At which share of La replaced by Y does the lattice parameter a of LaS (rock salt) come to 5.60 Å, within 0.02 Å? This was determined from PBE calculations in VASP 6.6.1. Only the settings 0, 33.3, 66.7 and 100 % are accessible in the present set of runs.

At 66.7 %, the initial calculation yields 5.65 Å.

The value exceeds the target, and with a single run the direction is unknown. At 100 %, a second calculation gives 5.53 Å. Linear interpolation between the results for the adjacent settings 66.7 % and 100 % reaches the target of 5.60 Å at about 81 %, but no available setting lies there. Both results fall outside the tolerance, and the closer one, 5.65 Å, belongs to 66.7 %.